For Ti8Mo4CN3 (P-3m1), runs with PBEsol in the unnamed code were used to locate the pressure that gives a density of 6.976 g/cm³ ± 0.020 g/cm³. Results exist for the settings 0, 4, 8, 12 and 16 GPa only. Intermediate settings were not computed.

At 0 GPa, the initial calculation yields 6.628 g/cm³. As pressure raises the density, and the value obtained so far was too low, the search continued with 8 GPa. The result was 6.872 g/cm³.

A straight line through the last two runs reaches the target at about 11.4 GPa. The nearest available setting is 12 GPa, which gives 6.987 g/cm³. The result is close enough to 6.976 g/cm³, so no further runs are needed. The search took three runs.